Which of 12 crystals that contain cadmium has a mean nearest-neighbour distance of 2.79 Å, within 0.02 Å? To answer this, the mean nearest-neighbour distance is calculated for one candidate at a time with revPBE+D3 in SIESTA 5.4.2.

Each candidate is listed below together with its mean atomic mass, which is already known.

| candidate | structure | mean atomic mass (u) |
|---|---|---|
| Mg6ZnCdO8 | Cmmm | 28.23 |
| ZnCd2Hg2S5 | Imm2 | 85.17 |
| CdHgS2 | R3m | 94.28 |
| Mg2CdHgI8 | Pm | 114.73 |
| Cd3Br2Cl2F2 | Fmmm | 67.33 |
| ZnCdO2 | P-4m2 | 52.45 |
| ZnBe2CdTeSe3 | Cm | 70.04 |
| Zn3CdSe4 | Pm | 78.05 |
| Zn3CdS4 | Pm | 54.60 |
| ZnCdTe2 | P-4m2 | 108.25 |
| CsRbCd2F6 | Fm-3m | 55.72 |
| ZnBe2CdTe4 | Cm | 88.28 |

Previous work on crystals that contain cadmium shows that a higher mean atomic mass usually goes with a larger mean nearest-neighbour distance. Within crystals that contain cadmium, this serves as a guide when choosing which candidate to calculate.

First, ZnBe2CdTeSe3 is calculated, giving a mean nearest-neighbour distance of 2.33 Å.

Since the result falls short of the target, Mg2CdHgI8 is chosen next for its higher mean atomic mass of 114.73 u. Its value is 2.79 Å.

The search therefore ends here, after two runs, with this crystal as the answer.